Using PBEsol in VASP 6.6.1, we searched for the biaxial strain in the (0001) plane that brings the volume per atom of ZnGeN2 (R-3m) to 9.505 Å³, with a tolerance of 0.040 Å³. Only the settings -2.4, -1.2, 0, +1.2 and +2.4 % were available for runs, and no values between them have been computed.

We began at -1.2 % and obtained 9.332 Å³. Since stretching a crystal usually gives it more volume, and the value found so far was too low, the search shifted to +1.2 %, where the result was 9.686 Å³. Following a straight line through the previous two results, we expected to meet the target at about 0.0 %. The closest available setting, 0 %, gave 9.508 Å³. That is close enough to the target of 9.505 Å³, and no further runs were needed.